A screen of crystals that contain zirconium by mean nearest-neighbour distance

To find a crystal with a mean nearest-neighbour distance of 2.0953 Å, within 0.0300 Å, candidates from a set of 11 crystals that contain zirconium are calculated one by one. The calculations use PET-OMAD-S in UPET 0.3.1. For every candidate, the mean atomic mass is already known. It is given in the following table.

| candidate | structure | mean atomic mass (u) |
|---|---|---|
| ZrPtSn2Se8 | C2/m | 96 |
| ZrTaWN3 | P3m1 | 83 |
| ZrNb2V3N6 | P3m1 | 43 |
| ZrHfN2 | C2/m | 74 |
| Zr3AlMo2N6 | P3m1 | 48 |
| Zr2CuOs | P4/mmm | 109 |
| ZrTa2Nb2N5 | I4/mmm | 71 |
| ZrWO4F2 | Pmmm | 47 |
| ZrSi3C4 | Amm2 | 28 |
| Zr3CN | R3c | 60 |
| ZrHf2MoSi4 | Pmmm | 82 |

Among crystals that contain zirconium, earlier results suggest that a higher mean atomic mass mostly goes with a larger mean nearest-neighbour distance. The search uses this to choose the next candidate.

The search starts with Zr3AlMo2N6, whose mean nearest-neighbour distance turns out to be 2.1790 Å. The last result is too high, so a crystal with a lower mean atomic mass is next: ZrNb2V3N6, whose mean atomic mass is 43 u. It gives 2.1109 Å. This is the crystal that was looked for, found after two runs.